The question is at which thickness of a film with (110) faces the minimum direct gap of MgO (rock salt) reaches 2.133 eV, within 0.006 eV. Calculations with PBE+D3(BJ) in CP2K are used to answer it. The atomic positions and cell shapes had been optimised with PBEsol in advance. Runs can be carried out at 4.5, 10.4, 16.4 and 22.3 Å, and at no other setting.

The first setting tried is 16.4 Å. It gives 2.121 eV. Since the value is too low and one run gives no trend, a further run follows at 4.5 Å. It gives 1.249 eV. The last step went the wrong way. The next run is therefore at 22.3 Å, on the other side. It gives 2.137 eV. This result is within the tolerance. No further run is needed.